Matching a prescribed density within a set of crystals of space group P4/mmm that contain oxygen

Which of 14 crystals of space group P4/mmm that contain oxygen has a density of 6.461 g/cm³, within 0.100 g/cm³? I calculate the density candidate by candidate with PBEsol in VASP.

The table lists the known mean atomic mass of each candidate.

\begin{tabular}{lr}
\hline
candidate & mean atomic mass (u) \\
\hline
BaSrHfTiO6 & 55 \\
SrZrSnPbO6 & 60 \\
VPbSeO2 & 74 \\
AlPb2SbO6 & 66 \\
W3MoO12 & 52 \\
Y2TiAlO6 & 35 \\
SrZrTeO2 & 68 \\
Rb2Hf2O5 & 68 \\
Sr2ZrOsO6 & 55 \\
SrZr2SnO6 & 48 \\
La2GaRuO6 & 54 \\
Sr2GePbO6 & 55 \\
Sr3Zr2HfO9 & 51 \\
YScAl2O6 & 28 \\
\hline
\end{tabular}

I guide the choice by a trend seen in earlier results for crystals of space group P4/mmm that contain oxygen: those with a higher mean atomic mass mostly have a higher density.

Run 1: La2GaRuO6, with a density of 7.648 g/cm³.

Since the result exceeds the target, I choose Y2TiAlO6, with a lower mean atomic mass of 35 u. It yields 5.427 g/cm³.

I estimate with a straight line through the last two results that the target lies at a mean atomic mass of about 44 u. The nearest remaining candidate, SrZr2SnO6 (48 u), gives 5.706 g/cm³.

The last value is too low. I continue with W3MoO12, whose mean atomic mass of 52 u is higher, and get 6.332 g/cm³.

After four runs I end the search here. By the results so far and the rule I followed, the mean atomic mass of the wanted crystal should lie between 52 u and 54 u. None of the remaining candidates has a value in that range. The nearest I came was 6.332 g/cm³, for W3MoO12.